The task was to find the strain along [1-100] under uniaxial stress at which the volume per atom of MnCo2RuPb2 (P-3m1) reached 15.99 Å³, within 0.01 Å³. This was determined with PBE calculations in Quantum ESPRESSO 7.5. Runs were restricted to -0.75, 0, +0.75 and +1.5 %.

A first calculation at 0 % returned 15.93 Å³.
Because stretching a crystal usually gives it more volume, and because the value so far was too low, the search continued with +0.75 %. This run gave 15.96 Å³.
The last two runs, joined by a straight line, indicated about +1.50 %. At +1.5 %, the closest available, the result was 15.99 Å³.
The tolerance was met, and the search ended here.